Tuning the strain normal to the plane of PtGe2 (Pnnm) by biaxial strain in the (001) plane

Find the biaxial strain in the (001) plane at which PtGe2 (Pnnm) has a strain normal to the plane of 4.175 %, within 0.300 %. The runs use r2SCAN in VASP 6.6.1. We may compute the crystal at -2, -1, +1 and +2 % and at no other setting.

We begin at -1 % and obtain 1.810 %. With the value too low and given that a crystal that is stretched in a plane usually gets thinner across it, the search moves to -2 %. Result: 4.093 %. The result meets the target 4.175 % within the tolerance, so no further run is needed.